This experiment determines, with PBEsol in the unnamed plane-wave code, the biaxial strain in the (001) plane at which NbC (rock salt) has a strain normal to the plane within 0.060 % of 0.451 %. No setting other than -1.6, -0.8, +0.8 and +1.6 % can be used in the runs.

Starting at +0.8 %, the calculation yields -0.328 %. The current result is too low. It is known that a crystal that is stretched in a plane usually gets thinner across it, so the search moves to -0.8 %, where the value is 0.330 %. The change was in the right sense but too small. A run further along, at -1.6 %, yields 0.650 %. At this point the search stops without success. The results for the adjacent settings -1.6 % and -0.8 % lie on either side of the target of 0.451 %, but neither is within the tolerance. Setting -0.8 % is the closer, with 0.330 %. Drawing a straight line between the two results gives about -1.10 % for the target.